Which of 8 crystals that contain iron has a net spin moment per atom of 1.18 μB, within 0.04 μB? To find out, we calculate the net spin moment per atom for one candidate after another with PBEsol in VASP 6.6.1. These calculations start from structures that had already been relaxed with PBE.

For each candidate, the density of states near the Fermi level is known from earlier work, and the table below summarises it.

```
candidate          DOS within 0.2 eV of the Fermi level (states/eV per atom)
FeNiPdIr (Pmmm)                                                          1.0
GaFe2Sb (P2_1)                                                           0.9
MnFePt6 (Fm-3m)                                                          0.9
Cr6FeNi (Pm-3)                                                           1.4
Ga2Fe3Co3C (P4mm)                                                        0.7
FePdB2 (I-4m2)                                                           0.6
Fe3Co2Ni (P4/mmm)                                                        1.1
FeNiO3 (R32)                                                             0.7
```

For crystals that contain iron, earlier results suggest that the density of states near the Fermi level and the net spin moment per atom mostly rise together, so those with a higher density of states near the Fermi level tend to have a larger net spin moment per atom. This guides the choice.

The first candidate is Ga2Fe3Co3C, and its net spin moment per atom comes out as 0.81 μB. Below target. A candidate with a higher density of states near the Fermi level is taken: GaFe2Sb, density of states near the Fermi level = 0.9 states/eV per atom, giving 0.61 μB. With GaFe2Sb the value moved the wrong way, so factors other than the density of states near the Fermi level must play a part. The search goes on. Because the result is too low, we choose Fe3Co2Ni next, whose density of states near the Fermi level of 1.1 states/eV per atom is higher. Its value is 2.09 μB. A linear estimate based on the last two results points to a density of states near the Fermi level of about 1.0 states/eV per atom. Among the candidates still open, FeNiPdIr (1.0 states/eV per atom) is nearest, giving 1.16 μB. This crystal therefore fulfils the search, which ends after four runs.